The change in volume per atom as a selection criterion for indium-doped crystals

Out of 11 indium-doped crystals we seek one whose change in volume per atom is 3.24 % to within 0.10 %, computing the change in volume per atom for one candidate at a time with MACE-MPA-0 in MACE.

The table below summarises the distance to the site's neighbours for each candidate, taken from earlier calculations.

```
candidate  crystal structure                                                             defect  mean distance to neighbours (Å)
ZnCd3O4                P-43m                                         In-doped, cell of 32 atoms                            2.108
Si5SnC6                 P3m1                                         In-doped, cell of 36 atoms                            2.178
Si5Sn                  I-4m2                                         In-doped, cell of 30 atoms                            2.567
Zn2CdS3                I-4m2                                         In-doped, cell of 30 atoms                            2.510
VCo2Si6                P-3m1                                         In-doped, cell of 36 atoms                            2.719
GeSn5                     Cm                                         In-doped, cell of 24 atoms                            2.806
CuAuSnBi                P3m1                                         In-doped, cell of 36 atoms                            2.891
MgGa2O4                 Imma                                         In-doped, cell of 56 atoms                            2.066
SnSiO4                  Cmmm                                         In-doped, cell of 48 atoms                            2.120
KMgScN2                P-4m2                                         In-doped, cell of 40 atoms                            2.220
CaHg                    Cmmm  In-doped, +1% biaxial strain in the (110) plane, cell of 32 atoms                            3.310
```

In earlier results for indium-doped crystals, those with a larger distance to the site's neighbours mostly had a smaller change in volume per atom. This trend is used to decide which candidate to try next.

The first candidate is In-doped VCo2Si6, with a change in volume per atom of 1.75 %.

The value is too low, so the search turns to a smaller distance to the site's neighbours: In-doped KMgScN2, at 2.220 Å, gives 3.21 %.

This value satisfies the tolerance, and the search among the crystals stops with this one.